For In2CuSn (C2/m), I want to know at which pressure the lattice parameter b equals 3.3051 Å to within 0.0020 Å. I run GPAW 26.7.0 with PBEsol at a series of settings to find out. I have set up calculations at 0, 0.5, 1, 1.5 and 2 GPa only. Settings between these values are not possible.

I started at 0 GPa, which gives 3.3278 Å. The value so far was too high. Since pressure usually shortens the lattice parameters, I moved to 1 GPa, on the side this points to, and obtained 3.3118 Å. On a linear estimate through the last two runs, the target lies at about 1.42 GPa. I used 1.5 GPa, the nearest available, and obtained 3.3039 Å. The run at 1.5 GPa gives 3.3039 Å, which meets the target. I needed three runs.